Goal: a net spin moment per atom of 2.333 μB, within 0.080 μB, among 10 crystals of space group Amm2. One candidate per run, calculated with r2SCAN in the unnamed code. Crystal structures come from a prior relaxation with PBE.

The density of states near the Fermi level of every candidate is known from earlier calculations and is listed below.

```
candidate   DOS within 0.2 eV of the Fermi level (states/eV per atom)
VFeB2                                                            0.45
Mn5FeSn2                                                         0.82
TiAl2CoPt2                                                       0.51
Fe3CoNiPt                                                        0.87
Fe4CoNi                                                          0.68
Zr3RuW2Si3                                                       0.50
Mg2ZnCuO4                                                        0.45
Zr2VCoH6                                                         0.30
FeCo9                                                            0.90
GdScSi2                                                          0.51
```

Among crystals of space group Amm2, earlier results show that a higher density of states near the Fermi level mostly goes with a larger net spin moment per atom. This guides the choice of candidates. The search starts with Zr2VCoH6, whose net spin moment per atom comes out as 0.218 μB. Too low. A candidate with a higher density of states near the Fermi level is next, Fe4CoNi (0.68 states/eV per atom), which gives 2.337 μB. The crystal therefore meets the target 2.333 μB, which completes the search.